Selecting among crystals that contain cadmium by band gap

One candidate at a time, LDA calculations in PySCF 2.15.1 give the band gap of 9 crystals that contain cadmium, until one reaches 0.68 eV within 0.04 eV. These calculations start from structures relaxed with another method, r2SCAN.

Already known for every candidate is the mean atomic mass, listed here:

```
candidate            mean atomic mass (u)
CdPbTe2 (P3m1)                     143.70
CdPbS2 (P3m1)                       95.93
CdHg3Te4 (P-43m)                   153.07
Cd3Pb (Cu3Au type)                 136.11
CdTe (rock salt)                   120.00
AlCdNO (Pmc2_1)                     42.35
Cd3SeS2 (Cmc2_1)                    80.05
Cs2CdPbBrCl5 (Pmmm)                 84.26
CdSe (zinc blende)                  95.69
```

Among crystals that contain cadmium, a higher mean atomic mass mostly goes with a smaller band gap, according to earlier results. This guides the choice of candidates. Calculation of Cd3Pb comes first and gives 0.00 eV. Since the value is below the target, a crystal with a lower mean atomic mass is chosen next. This is Cd3SeS2, at 80.05 u, and it gives 0.66 eV. With this value inside the tolerance, the crystal is the one sought, and the workflow finishes after two runs.